## Target minimum direct gap of ZnS (zinc blende) via control of biaxial strain in the (001) plane

Target: minimum direct gap of ZnS (zinc blende) equal to 3.389 eV, tolerance 0.003 eV. Variable: biaxial strain in the (001) plane. Method: G0W0@PBE. Program: VASP 6.6.1. The geometries are those obtained from an earlier relaxation with PBEsol. Runs are available only at the following settings: -0.8, 0, +0.8 and +1.6 %.

At +0.8 %, the calculated value is 3.313 eV.
This is below the target. One run does not show in which direction to move, so a second run is made at 0 %. It gives 3.387 eV.
The result agrees with the target of 3.389 eV within the tolerance. The search is complete after two runs.